Calculations with r2SCAN in VASP 6.6.1 were performed for one candidate at a time, in order to identify among 11 films that contain arsenic one whose ionisation energy is 5.00 eV, within 0.03 eV. The candidates are listed below together with their mean nearest-neighbour distance, as determined in earlier calculations.

\begin{tabular}{lrrr}
\hline
candidate & crystal structure & film & mean nearest-neighbour distance (Å) \\
\hline
Al4GaSb2As3(11-20) & R3m & 8.3 Å & 2.482 \\
Ga2AsN(11-20) & P3m1 & 5.4 Å & 2.034 \\
PtSbAs(001) & P2\_13 & 6.2 Å & 2.500 \\
Al3AsPN(11-20) & P3m1 & 5.5 Å & 2.101 \\
Ga2In3Sb2As3(11-20) & R3m & 6.5 Å & 2.586 \\
Ga3In2SbAs4(11-20) & R3m & 6.3 Å & 2.500 \\
B3AsP2(11-20) & P3m1 & 8.1 Å & 1.942 \\
RbAsF6(11-20) & R-3 & 7.6 Å & 1.890 \\
BAs(110) & zinc blende & 16.9 Å & 2.053 \\
GaInAs2(11-20) & R3m & 4.2 Å & 2.451 \\
Al4GaSb4As(010) & Cm & 4.3 Å & 2.530 \\
\hline
\end{tabular}

The selection was guided by earlier results for films that contain arsenic, in which a larger mean nearest-neighbour distance is mostly accompanied by a lower ionisation energy. The first candidate is Al3AsPN(11-20), whose ionisation energy was calculated as 5.44 eV. As the value exceeded the target, Al4GaSb2As3(11-20), whose mean nearest-neighbour distance is larger at 2.482 Å, was calculated next and gave 5.29 eV. This result is too high, so a candidate with a larger mean nearest-neighbour distance was taken next: Al4GaSb4As(010), with a mean nearest-neighbour distance of 2.530 Å. It gave 5.42 eV. Contrary to expectation, the result for Al4GaSb4As(010) lies further from the target, so the mean nearest-neighbour distance alone is not decisive. Further candidates were then calculated. A crystal with a larger mean nearest-neighbour distance was needed after this high value, and Ga2In3Sb2As3(11-20), at 2.586 Å, was calculated, giving 5.02 eV. This crystal was therefore identified as the one sought, after four runs.